**Selecting from crystals that contain bromine by bulk modulus**

Using SevenNet-l3i5 in SevenNet, we calculate the bulk modulus of 10 crystals that contain bromine one by one until a value of 44.38 GPa, within 1.00 GPa, is found.

For each candidate, the formation energy from earlier calculations is given in the table below.

| candidate | formation energy (eV/atom) |
|---|---|
| Cs4NbTlBr12 (R-3m) | −1.3444 |
| MoTeBr (F-43m) | −0.4059 |
| KTlBr2 (P-3m1) | −1.3965 |
| Cs2RbBr3 (I4/mmm) | −1.8622 |
| CsK3Br4 (Im-3m) | −1.7783 |
| Rb2KTi3P3Br6 (P-62m) | −1.1611 |
| RbK2Ti3P3Br6 (P-62m) | −1.1691 |
| CsRb3K2Br6 (Cmmm) | −1.7898 |
| CoHgAsBr (P3m1) | −0.0394 |
| Cs4NbAlBr12 (R-3m) | −1.4828 |

For crystals that contain bromine, earlier results indicate that the bulk modulus is mostly higher when the formation energy is higher. The search makes use of this. The search begins with Cs2RbBr3. Its bulk modulus is 10.23 GPa. With the result below the target, we continue with MoTeBr, whose formation energy is higher at −0.4059 eV/atom. It gives 44.41 GPa. With this result, the crystal sought has been found, after two runs in total.